Target: an in-plane stress of −1.565 GPa for In4SbAs2P (Pm), within 0.100 GPa. The biaxial strain in the (001) plane is varied, and each run is calculated with MACE-MPA-0 in MACE 0.3.16. Calculations are available only at -1.5, -0.75, +0.75 and +1.5 %.

We start at −0.75 % and obtain −0.736 GPa.

The result so far is too high. The search continues on the side indicated by the fact that more stretching needs more tensile stress, with −1.5 % giving −1.500 GPa.

With the target of −1.565 GPa met within tolerance, no further run is needed. The search took two runs.